**Finding the share of Hg replaced by Cd that gives ZnHgS2 (Cm) a target lattice parameter c**

The task is to find the share of Hg replaced by Cd that gives ZnHgS2 (Cm) a lattice parameter c of 6.598 Å, to within 0.002 Å. The runs use PBE in SIESTA. Calculations are available only at the following settings: 0, 33.3, 66.7 and 100 %.

Starting at 33.3 %, the run gives 6.613 Å. The value is above the target, but the direction is not yet known, so we try 100 %. This gives 6.580 Å. The last two runs, joined by a straight line, point to about 64 %. The run at 66.7 %, the nearest setting, gives 6.599 Å. The result is close enough to the target of 6.598 Å, and the search stops here.

The table below lists every run described above, in the order in which it was made.

```
share replaced (%)  c (Å)
33.3                6.613
100                 6.580
66.7                6.599
```